Determination of the strain along [010] under uniaxial stress at which TiSiO4 (P2) attains a specified uniaxial stress

The strain along [010] under uniaxial stress at which the uniaxial stress of TiSiO4 (P2) reaches −0.6 GPa, within 0.1 GPa, is sought. It is determined by calculations with PBEsol in VASP. No settings other than -1.6, -0.8, +0.8 and +1.6 % are available for runs.

The search is begun at +1.6 %, where 0.6 GPa is found. So far the value is too high. It is known that more stretching needs more tensile stress, and the search is therefore moved to +0.8 %, where 0.2 GPa results.

From a straight line through the two latest points, the target is expected at about −0.80 %. A run at −0.8 %, the nearest possible setting, gives −0.3 GPa. A linear estimate from the last two results places the target near −1.76 %. The closest setting available is −1.6 %, which yields −0.6 GPa. The target of −0.6 GPa is thus reached within the tolerance, and the search ends here.